The question here is at which biaxial strain in the (001) plane the volume per atom of TiWO5 (Amm2) reaches 13.4 Å³, within 0.1 Å³. Calculations with r2SCAN in VASP are used to answer it. Within this work, runs are possible at -2.4, -1.2, 0, +1.2 and +2.4 % and at no other settings.

At 0 %, the first run yields 13.0 Å³.

It is known that stretching a crystal usually gives it more volume. With the present value too low, the next run therefore uses +1.2 %, which yields 13.2 Å³.

From a straight line through the last two points, about +2.4 % should reach the target. Running at the nearest setting, +2.4 %, gives 13.4 Å³.

This is within the tolerance, so the search ends here.